# Search among films with (100) faces for a specified ionisation energy

Among 11 films with (100) faces, a crystal with an ionisation energy of 8.2 eV (tolerance 0.1 eV) is sought. Candidates are calculated one after the other with r2SCAN+rVV10 using the unnamed plane-wave code. In the following table, the band gap known from earlier calculations is shown for each candidate.

```
candidate         crystal structure    film  band gap (eV)
ZrO2(100)                    Pca2_1  13.3 Å           4.02
Li3PS4(100)                   I-42m  11.1 Å           2.64
CuSbS2(100)                    Pnma   6.0 Å           0.26
InHO2(100)                   Pmn2_1  10.0 Å           2.21
Zn4TeSe2S(100)                I-42m  14.2 Å           1.00
BiVO4(100)                   P4/nbm  11.2 Å           2.00
TiGeO4(100)                    Cmmm   6.4 Å           3.25
PbSe2(100)                   I4/mcm  12.8 Å           0.23
Ga3As2P(100)                  I-4m2   8.0 Å           1.27
BaSrCa2Sb2O(100)               I4mm   4.8 Å           0.88
Ca2PtO4(100)                   Pbam   5.7 Å           0.50
```

Earlier results for films with (100) faces show that a larger band gap mostly goes with a higher ionisation energy. This is used to guide the choice of candidates.

The first crystal calculated is Ca2PtO4(100), with an ionisation energy of 4.1 eV. Too low a value calls for a larger band gap, and TiGeO4(100), with 3.25 eV, is calculated next, yielding 8.2 eV. The crystal looked for is thus identified, its result matching the target of 8.2 eV.